## Finding the thickness of a film with (10-10) faces that gives AlP (wurtzite) a chosen minimum direct gap

Our goal: tune the thickness of a film with (10-10) faces until the minimum direct gap of AlP (wurtzite) comes to 2.35 eV, to within 0.01 eV. Each run is an r2SCAN calculation done in VASP. Keep in mind that runs are possible only at 6.7, 10, 13.4 and 16.7 Å, and at no other setting.

At 13.4 Å, our first calculation comes out at 2.32 eV. That falls short of the target. Since one run can't show the direction, we also try 10 Å, which gives 2.35 eV. That is within the tolerance, and the search stops after two runs.